### Screening crystals of space group Fdd2 for a target transverse speed of sound

Which of 9 crystals of space group Fdd2 has a transverse speed of sound of 2.7 km/s (tolerance 0.1 km/s)? Candidates are evaluated sequentially with PET-OMat-S in UPET. The following table lists the known mean atomic mass of each candidate.

| candidate | mean atomic mass (u) |
|---|---|
| ZrHfN2 | 74.4 |
| Ca2AlPd2 | 64.0 |
| Al2O3 | 20.4 |
| TiAlAs | 49.9 |
| Nb3AsP2 | 69.3 |
| WSiGe | 94.9 |
| In2O3 | 55.5 |
| NbVN2 | 43.0 |
| Eu2AlPd2 | 108.7 |

For crystals of space group Fdd2, a lower transverse speed of sound is mostly found together with a higher mean atomic mass, according to earlier results. Candidates are chosen accordingly.

Starting with Nb3AsP2, the transverse speed of sound is 3.8 km/s. Since the result is too high, the next candidate has a higher mean atomic mass. WSiGe, with 94.9 u, gives 2.6 km/s. This crystal meets the criterion. The search ends after two runs.